Target: a mean nearest-neighbour distance of 2.1638 Å for ZrVC2 (P4/mmm), within 0.0010 Å. Variable: biaxial strain in the (001) plane. Method: PBEsol in the unnamed plane-wave code. Runs are possible only at the following settings: -1.5, 0, +1.5 and +3 %.

A first calculation at 0 % gives 2.1884 Å. The value is too high. With a single run the direction is unknown, so a second run follows at −1.5 %, giving 2.1904 Å. Wrong direction. The next setting, +1.5 %, lies on the opposite side and yields 2.1755 Å. A straight line through the last two runs reaches the target at about +3.9 %. The nearest available setting is +3 %, which gives 2.1639 Å. With this result inside the tolerance of the target, the search is complete.